# Finding the strain along [0001] under uniaxial stress that gives Sc2GaIn2N5 (R3m) a chosen band gap

This section asks what strain along [0001] under uniaxial stress brings the band gap of Sc2GaIn2N5 (R3m) to 1.310 eV. A tolerance of 0.010 eV applies, and the calculations use r2SCAN in the unnamed plane-wave code. Before these calculations, all structures had been relaxed with PBEsol. Runs can be carried out at 0, +1, +2 and +3 %, and at no other setting.

At 0 %, the first calculation gives 1.454 eV. The first run used an extreme setting, and its value was too high. Only settings on one side therefore remain. The next run uses +1 %. It gives 1.382 eV.

Fitting a straight line through the last two runs suggests about +2.0 %. At +2 %, the nearest available setting, the value is 1.310 eV. This lies within the tolerance of the target, and the search ends.